# Screening of crystals of three elements for a given effective electron mass

Which of 12 crystals of three elements has an effective electron mass of 0.20 mₑ, within 0.03 mₑ? Effective electron mass is calculated for one candidate at a time with MS2 in VASP 6.6.1. Table: band gap per candidate, from earlier calculations.

| candidate | structure | band gap (eV) |
|---|---|---|
| Cs2HI | P4/mbm | 3.4 |
| Sc2InN3 | P-3m1 | 1.3 |
| LaScO3 | R-3c | 4.6 |
| SiSn5N8 | Pm | 0.7 |
| InBN2 | P-4m2 | 0.9 |
| Si3Sn3N8 | Pm | 1.6 |
| Hf3Si3N8 | R3 | 3.0 |
| Si3GeSn2 | Imm2 | 0.6 |
| MgPbSe2 | P6_3mc | 1.4 |
| Ca2AsCl | P3m1 | 2.0 |
| ZnCdSe2 | P-4m2 | 1.1 |
| TiSnO3 | Amm2 | 1.2 |

Among crystals of three elements, a larger band gap has mostly gone with a larger effective electron mass in earlier results, and the search uses this.

1. The first candidate is MgPbSe2. Its effective electron mass is 0.74 mₑ.
2. This is too high, so a crystal with a smaller band gap is next: Si3GeSn2, with 0.6 eV. It gives 0.20 mₑ.

The crystal sought has been found, after two runs.